TaWMo2Se8 (P3m1): matching a target mean nearest-neighbour distance through the biaxial strain in the (0001) plane

The task was to find the biaxial strain in the (0001) plane that brought the mean nearest-neighbour distance of TaWMo2Se8 (P3m1) to 2.5537 Å, within 0.0010 Å. Each run was a PBE+D3(BJ) calculation done in VASP 6.6.1. We could only run calculations at -2, -1, 0, +1 and +2 %, so we limited the search to these settings.

We began with a run at 0 %, which gave 2.5466 Å. We were too low at this stage. Since stretching a crystal usually moves its atoms apart, we moved to +2 %, on the side that should correct this. That run gave 2.5605 Å. We drew a straight line through the last two results. It crossed the target at about +1.0 %, so we ran the nearest available setting, +1 %, and got 2.5534 Å. The value lay within the tolerance, and the search was complete after three runs.